My aim in this section is to find the pressure at which ScPbPBr2 (P-6m2) attains a density of 4.622 g/cm³, to within 0.040 g/cm³. The calculations were done with r2SCAN+rVV10, using the unnamed plane-wave code. The available data are limited to the settings 0, 1.5, 3 and 4.5 GPa.

The run at 0 GPa, with which I began, gives 4.035 g/cm³.

The search has so far produced a value that is too low. As pressure raises the density, the setting to try next is 3 GPa. Its result is 4.605 g/cm³. That is close enough to 4.622 g/cm³, and the search is complete.